# Tuning the density of LaN (rock salt) by pressure

Here we look for the pressure at which the density of LaN (rock salt) equals 7.29 g/cm³, within 0.02 g/cm³, based on LDA calculations in GPAW. Runs are available only at the following settings: 0, 3, 6 and 9 GPa.

At 0 GPa, the starting point, the result is 7.16 g/cm³. Going to 6 GPa is the natural next step, because the value is too low and pressure raises the density. The run at 6 GPa gives 7.45 g/cm³. The last two runs, joined by a straight line, give an estimate of about 2.7 GPa. The next run therefore goes to 3 GPa, the nearest available setting, giving 7.30 g/cm³. This meets the target: 3 GPa, with 7.30 g/cm³.